This search aimed to find the strain along [1-100] under uniaxial stress that brings the volume per atom of ZrWMo4N6 (P3m1) to 10.42 Å³, within 0.01 Å³. All runs used PET-MAD-S 1.6 in UPET. Calculations could be set up at -2.4, -1.2, 0, +1.2 and +2.4 % and at no other settings.

The search began at 0 %. The result was 10.37 Å³. Because stretching a crystal usually gives it more volume and the last result was too low, the next setting followed directly: +1.2 %. Its run gave 10.42 Å³. With that, the target was met and the search was closed.